The task is to find, among 8 crystals of space group P-62m, a crystal with a formation energy of 0.837 eV/atom, give or take 0.070 eV/atom. We compute the candidates one by one with rVV10 in the unnamed plane-wave code.

Earlier calculations give the mean nearest-neighbour distance of each candidate. They are listed below.

| candidate | mean nearest-neighbour distance (Å) |
|---|---|
| Si3Ge2SnC6 | 1.8597 |
| AlB5N6 | 1.4929 |
| AlB5P6 | 1.9070 |
| Al5BN6 | 1.6967 |
| AlB5Sb6 | 2.2098 |
| Si3GeSn2C6 | 1.8856 |
| B6P5N | 1.7280 |
| AlB5As6 | 2.0080 |

Earlier results for crystals of space group P-62m show that a larger mean nearest-neighbour distance mostly goes with a higher formation energy. This guides the choice.

We start with AlB5N6, which gives −1.130 eV/atom.

Below target. AlB5As6 has a larger mean nearest-neighbour distance, 2.0080 Å, and gives 0.415 eV/atom.

The linear estimate is a mean nearest-neighbour distance of about 2.1487 Å. The closest remaining candidate is AlB5Sb6, at 2.2098 Å, which gives 0.825 eV/atom.

That matches 0.837 eV/atom. The search ends after three runs.